For Zn2TeSe (P-4m2), I searched for the biaxial strain in the (100) plane that brings the volume per atom to 25.286 Å³ ± 0.020 Å³. All runs used PBEsol in GPAW. My runs are restricted to a fixed set of settings, namely -0.5, 0, +0.5 and +1 %.

At 0 %, the first result was 24.968 Å³.

So far the result is too low. It is known that stretching a crystal usually gives it more volume. On that basis I continued with +0.5 %, which gave 25.125 Å³.

From a straight line through the last two runs I expected the target near +1.01 %. The run at +1 %, the nearest setting, gave 25.288 Å³.

The result lies within the tolerance of the target, so no further runs are needed.